Dependence of the transverse strain of HfTi2Nb3N6 (C2/m) on strain along [001] under uniaxial stress

This section determines the strain along [001] under uniaxial stress required for HfTi2Nb3N6 (C2/m) to reach a transverse strain of 0.759 % within 0.080 %. All runs were performed in SevenNet 0.13.0 at the SevenNet-0 level. Of all conceivable settings, runs are possible only at -2, -1, +1 and +2 %.

The search was started at +1 %, where a value of -0.386 % was obtained.

As the result is too low and a crystal that is stretched in one direction usually shrinks across it, the search was moved accordingly. With -2 %, 0.787 % was obtained.

This lies within the tolerance, and the search was completed.

Interpolation between the runs indicates that exactly 0.759 % would be reached at about -1.93 %.